## Screening films that contain phosphorus for a wanted electron affinity

This search covers 8 films that contain phosphorus and looks for an electron affinity of 4.28 eV within 0.07 eV, using WC as implemented in SIESTA for one candidate after another.

Before starting, it helps to have the mean nearest-neighbour distance of each candidate at hand. These values come from earlier calculations:

```
candidate	crystal structure	film	mean nearest-neighbour distance (Å)
GaInAsP(11-20)	R3m	4.0 Å	2.410
Al3As2P(010)	Imm2	11.9 Å	2.405
Cs4PF(100)	Pmn2_1	5.7 Å	2.842
Li2ZnCdP2(11-20)	R3m	8.4 Å	2.471
GaIn2P3(100)	I-4m2	6.1 Å	2.470
In2PN(11-20)	P3m1	7.8 Å	2.229
LiZnP(110)	half-Heusler	10.2 Å	2.435
InBP2(11-20)	R3m	3.7 Å	2.065
```

Among films that contain phosphorus, a larger mean nearest-neighbour distance mostly goes with a smaller electron affinity, according to earlier results. This tells us where to look first.

First up is Li2ZnCdP2(11-20), with a result of 2.82 eV. To bring the value up we choose a smaller mean nearest-neighbour distance: In2PN(11-20) has 2.229 Å and gives 4.51 eV. To bring the value down we choose a larger mean nearest-neighbour distance: Al3As2P(010) has 2.405 Å and gives 4.27 eV. That is close enough to 4.28 eV, and this crystal is the one we were after.